**Determination of the thickness of a film with (10-10) faces at which Li3P (P6_3/mmc) reaches a target ionisation energy**

Objective: find the thickness of a film with (10-10) faces at which the ionisation energy of Li3P (P6_3/mmc) reaches 3.78 eV within 0.02 eV. Each run is a PBEsol calculation in ABINIT. Runs are available only at the following settings: 3.6, 7.3, 10.9 and 14.6 Å.

The first run is made at 10.9 Å and gives 3.82 eV. Since the value exceeds the target and a single point gives no slope, a run at 3.6 Å follows. Result: 3.09 eV. With the target between the values at 3.6 Å and 10.9 Å, the setting 7.3 Å is tried. It gives 3.77 eV. This meets the target within the tolerance, which concludes the search.

Summary of all runs, in the order carried out:

```
thickness (Å)  ionisation energy (eV)
10.9                             3.82
3.6                              3.09
7.3                              3.77
```